Calculations (PET-OMat-S, UPET 0.3.1) are used to find at which pressure the change in volume per atom of In5Ni2Ag2Bi (P3m1) equals -1.61 %, to within 0.10 %. No settings other than 0.5, 1, 1.5 and 2 GPa can be run.

The search begins at 2 GPa, which gives -3.01 %. Since the first run, at the outermost setting, came out too low, the search is confined to the settings on one side of it. The next run, at 1 GPa, gave -1.57 %. This meets the target of -1.61 % within the tolerance. No further runs were made. For exactly -1.61 %, interpolation between runs gives about 1.028 GPa.